## TaSbO5 (I4mm): choice of pressure for a target lattice parameter a

At what pressure does the lattice parameter a of TaSbO5 (I4mm) reach 5.3154 Å, within 0.0010 Å? Calculations with PET-OMat-S in UPET 0.3.1 answer this. The settings that can be computed are 0, 2.5, 5 and 7.5 GPa.

First run: 5.3173 Å at 5 GPa.

The value so far is too high. It is known that pressure usually shortens the lattice parameters. The next setting is therefore 7.5 GPa. It gives 5.3147 Å.

The search ends here, after two runs. The result is within the tolerance.